The search covers 13 crystals of three elements. For each candidate, VASP calculates the minimum direct gap with optB86b-vdW. The target is 0.67 eV, with a tolerance of 0.07 eV. Structure relaxation was done in a separate step with r2SCAN.

The following table lists the mean atomic mass of the candidates, which is already known.

```
candidate         mean atomic mass (u)
AlGa3P4 (R3m)                    45.01
NaInS2 (I-42d)                   50.48
Sn2SeS (P4/nmm)                  87.11
Al5GaSb6 (P3m1)                  77.93
InAgS2 (I-42d)                   71.70
B6AsN5 (Cm)                      17.48
Ge2SnTe3 (Cm)                   107.80
Hf3PbO8 (Immm)                   72.56
BaTiO3 (P4mm)                    46.64
Ga3AlN4 (Pm)                     36.52
Si3Sn9O16 (C222)                 50.31
Si4Ge5Sn (I-4)                   59.42
AlIn3N4 (Pm)                     53.43
```

Earlier results cover crystals of three elements. They show that a higher mean atomic mass mostly comes with a smaller minimum direct gap. The workflow uses this to pick candidates.

The first candidate is NaInS2. Its minimum direct gap comes out as 1.97 eV. The result lies above the target. The search moves to a higher mean atomic mass. The next candidate is Ge2SnTe3, with 107.80 u. It yields 0.55 eV. The result lies below the target. The search moves to a lower mean atomic mass. The next candidate is Sn2SeS, with 87.11 u. It yields 0.61 eV. The target of 0.67 eV is met by this crystal. The search stops after three runs.